At which biaxial strain in the (001) plane does the volume per atom of YZr2Al3Ni3 (Imm2) reach 17.15 Å³? We allow a tolerance of 0.04 Å³ and find the answer with PBE calculations in VASP. Before we look for an answer, keep in mind that calculations can only be run at a fixed set of settings, namely -2.4, -1.2, 0, +1.2 and +2.4 %.

We begin at +1.2 %. This first run gives 16.96 Å³. Let us use what we know from physics. The current value is too low, and stretching a crystal usually gives it more volume. That points us toward +2.4 %, and the calculation gives 17.18 Å³. Because this is within the tolerance, the search is finished after two runs.